The 12 crystals of four elements are searched for an effective electron mass of 0.15 mₑ, within 0.03 mₑ, by calculating one candidate at a time with PBEsol in VASP.

Values of band gap for the candidates, taken from earlier calculations:

| candidate | structure | band gap (eV) |
|---|---|---|
| Li2YTe2F | Cmmm | 0.404 |
| Lu2YAlO6 | I4/m | 2.904 |
| NaZr2BiO6 | P4mm | 2.771 |
| HfAl2SnO6 | R3 | 2.689 |
| LiAgSb2F12 | R-3m | 1.766 |
| Y2CuAgO4 | P-3m1 | 2.211 |
| Cs4Pb4BrCl11 | Pm | 3.098 |
| Mg6SbAs2P | Fmm2 | 0.902 |
| Ba2ZnGe2O7 | P-42_1m | 3.085 |
| Mg2Cd4SeS5 | P3m1 | 0.927 |
| Mg3ZnSi4P8 | P1 | 1.531 |
| Li2MgNb2O7 | I4/mmm | 1.491 |

In earlier results for crystals of four elements, the effective electron mass is mostly larger where the band gap is larger. Candidates are chosen accordingly.

1. For Mg3ZnSi4P8, the first candidate, the effective electron mass is 0.32 mₑ.
2. Since the value is too high, the search moves to a smaller band gap: Mg2Cd4SeS5 (0.927 eV), giving 0.15 mₑ.

The value falls inside the tolerance, so the search stops with this crystal.